### Screening films with (001) faces by ionisation energy

Among 15 films with (001) faces, I want one whose ionisation energy is 6.29 eV, within 0.10 eV. I run PBEsol in SIESTA 5.4.2, one candidate after another. From previous calculations, the candidates have the following band gaps:

| candidate | crystal structure | film | band gap (eV) |
|---|---|---|---|
| ZnP2(001) | P4_12_12 | 9.2 Å | 1.467 |
| CsClO4(001) | F-43m | 12.1 Å | 5.395 |
| PtI2(001) | P2_1/c | 6.8 Å | 0.321 |
| Ba2TiO4(001) | I4/mmm | 6.7 Å | 1.798 |
| LaNbO4(001) | I4_1/a | 5.9 Å | 4.014 |
| PbF2(001) | P4_12_12 | 10.0 Å | 4.157 |
| ZrO2(001) | Pnma | 14.5 Å | 3.694 |
| TaCuS3(001) | Pnma | 11.7 Å | 0.401 |
| NaIO4(001) | I4_1/a | 5.9 Å | 1.860 |
| ZnO(001) | rock salt | 10.7 Å | 1.019 |
| CdSb(001) | Pbca | 8.7 Å | 0.633 |
| HfO2(001) | Pbca | 10.1 Å | 3.242 |
| K4NaCl5(001) | I4/m | 9.2 Å | 5.341 |
| HfGeO4(001) | I4_1/a | 10.5 Å | 3.716 |
| LiAlO2(001) | P4_12_12 | 4.7 Å | 3.539 |

For films with (001) faces, I know from earlier results that the ionisation energy is mostly higher when the band gap is larger. I pick candidates accordingly.

CsClO4(001) comes first. It gives 6.93 eV. The result is above the target, so the next pick has a smaller band gap. That is PbF2(001), with 4.157 eV, and it gives 6.31 eV. That is the crystal sought. I needed two runs to find it.